Matching a wanted lattice parameter a within a set of crystals with the Heusler structure that contain germanium

Here we search 11 crystals with the Heusler structure that contain germanium for a lattice parameter a of 5.85 Å, allowing 0.03 Å. The calculations use PBE in VASP and treat one candidate at a time.

Each candidate comes with a known mean atomic mass, listed here.

```
candidate  mean atomic mass (u)
VCo2Ge                       60
MnFe2Ge                      60
Ru2SiGe                      76
Ni2RuGe                      73
LiAg2Ge                      74
Zr2TiGe                      76
MnNi2Ge                      61
CdAg2Ge                     100
ScRuGe2                      73
MnCo2Ge                      61
ZnCo2Ge                      64
```

The choice is guided by what earlier results show for crystals with the Heusler structure that contain germanium. Within this group, a higher mean atomic mass mostly comes with a larger lattice parameter a.

Our starting candidate is Ru2SiGe. Its lattice parameter a turns out to be 5.98 Å.

The result is above the target. We therefore choose a candidate with a lower mean atomic mass, namely Ni2RuGe at 73 u, and obtain 5.85 Å.

The result lies within the tolerance, which makes this the crystal sought. No further candidates need to be checked.